## Selecting from crystals that contain indium by formation energy

The search covers 9 crystals that contain indium. Sought: a formation energy of -1.61 eV/atom within 0.08 eV/atom, calculated with SevenNet-l3i5+D3(BJ) in SevenNet 0.13.0, one candidate per run.

Mean nearest-neighbour distance of each candidate, from earlier calculations:

| candidate | structure | mean nearest-neighbour distance (Å) |
|---|---|---|
| In2O3 | R-3 | 2.1355 |
| Al2GaInO6 | R3 | 1.9145 |
| In2O3 | R-3c | 2.1444 |
| GaIn5Sb5As | Cm | 2.7319 |
| Ga4InAs4P | Cm | 2.4344 |
| InBiTeSe2 | R3m | 2.8873 |
| ZnIn2Te4 | I-4 | 2.7086 |
| ScAl2InO6 | P-3m1 | 1.9290 |
| InSe | R3m | 2.6593 |

The choice of candidate relies on earlier results for crystals that contain indium, in which a larger mean nearest-neighbour distance mostly came with a higher formation energy.

Starting with InSe, the formation energy comes out as -0.49 eV/atom. The result is too high. The next candidate is In2O3 (R-3c), with a smaller mean nearest-neighbour distance of 2.1444 Å. It gives -1.64 eV/atom. This crystal meets the target within tolerance, found after two runs. End of search.